Calculations with PBEsol in GPAW are used to determine the strain along [0001] under uniaxial stress at which Ga3AlAs4 (P3m1) reaches a volume per atom of 23.368 Å³, allowing a deviation of 0.030 Å³. Calculations are available only at 0, +1.2, +2.4 and +3.6 %, so the answer can be given only in terms of these settings.

A first calculation at 0 % gives a value of 23.000 Å³.
It is established that stretching a crystal usually gives it more volume. As the value found up to this point is too low, the search continued at +2.4 %, where the calculation gave 23.357 Å³.
This falls within the tolerance around the target of 23.368 Å³, so the search closes after two runs.